To identify the biaxial strain in the (0001) plane giving a minimum direct gap of 0.313 eV (tolerance 0.020 eV) for GaAlAs2 (R3m), we performed PBE calculations in VASP 6.6.1 at several settings. Runs are available at -1, 0, +1 and +2 % and at no other settings.

At 0 %, the calculated value is 0.672 eV. This is too high, and since a single run does not indicate which direction to take, a second run was performed at +1 %. It gives 0.497 eV. A straight line through the last two runs reaches the target at about +2.1 %. The nearest available setting is +2 %, which gives 0.303 eV. With 0.303 eV at +2 %, the target of 0.313 eV is reached. The search took three runs.